Tuning the in-plane stress of SrMgSe2 (R-3m) through the biaxial strain in the (0001) plane

To find the biaxial strain in the (0001) plane at which SrMgSe2 (R-3m) attains an in-plane stress of 0.8 GPa, within 0.2 GPa, we performed a series of PET-OMat-S+D3(BJ) calculations with UPET. Since runs are possible only at -1.5, -0.75, +0.75 and +1.5 %, the answer is restricted to these values.

The first calculation, at +1.5 %, gives 1.4 GPa. It is known that more stretching needs more tensile stress. As the current result was too high, this pointed to +0.75 % as the next setting, and the run there gave 0.7 GPa. This value lies within the tolerance, so the search was complete after two runs.